Finding the pressure that gives Lu2YScO6 (R32) the wanted mean nearest-neighbour distance

At which pressure does the mean nearest-neighbour distance of Lu2YScO6 (R32) come to 2.0900 Å, within 0.0020 Å? Calculations with MACE-MPA-0 in MACE 0.3.16 answer this. Calculations can be run only at the following settings: 0, 3, 6 and 12 GPa.

Starting at 0 GPa, the calculation gives 2.0986 Å. With the result too high, the choice of the next setting follows from the fact that pressure usually brings the atoms closer together. Running 6 GPa gives 2.0821 Å.

From the last two runs, a linear estimate places the target near 3.1 GPa. The run at 3 GPa, the nearest available setting, gives 2.0900 Å. This is within the tolerance, so the search ends here after three runs.

For reference, all runs are collected in the following table in the order they were made.

| pressure (GPa) | mean nearest-neighbour distance (Å) |
|---|---|
| 0 | 2.0986 |
| 6 | 2.0821 |
| 3 | 2.0900 |